**Selecting from crystals of two elements by longitudinal speed of sound**

This workflow searches 11 crystals of two elements for one whose longitudinal speed of sound equals 7.6 km/s to within 0.1 km/s, calculating candidates one after another with PBEsol in GPAW.

The table below lists the volume per atom of each candidate, as known from earlier calculations.

<table>
<tr><th>candidate</th><th>volume per atom (Å³)</th></tr>
<tr><td>NbP (WC type)</td><td>15.582</td></tr>
<tr><td>OsP2 (Pnnm)</td><td>14.561</td></tr>
<tr><td>NbRh3 (Cu3Au type)</td><td>14.291</td></tr>
<tr><td>NiSe (NiAs type)</td><td>14.747</td></tr>
<tr><td>Ti3Ga (I4/mmm)</td><td>15.804</td></tr>
<tr><td>GeSb (rock salt)</td><td>23.447</td></tr>
<tr><td>ZnSe (rock salt)</td><td>18.273</td></tr>
<tr><td>Si2Ge (I-4m2)</td><td>20.990</td></tr>
<tr><td>SiGe (P-6m2)</td><td>21.423</td></tr>
<tr><td>WN2 (P6_3/mmc)</td><td>9.399</td></tr>
<tr><td>GeSe (rock salt)</td><td>21.424</td></tr>
</table>

The choice is guided by earlier results for crystals of two elements, where the longitudinal speed of sound is mostly lower when the volume per atom is larger. The first calculation, for GeSe, yields 4.8 km/s. This is too low, so the next candidate should have a smaller volume per atom. The choice is WN2, whose volume per atom is 9.399 Å³, and it gives 7.5 km/s. With this value the crystal meets the requirement, and no further candidates need to be calculated.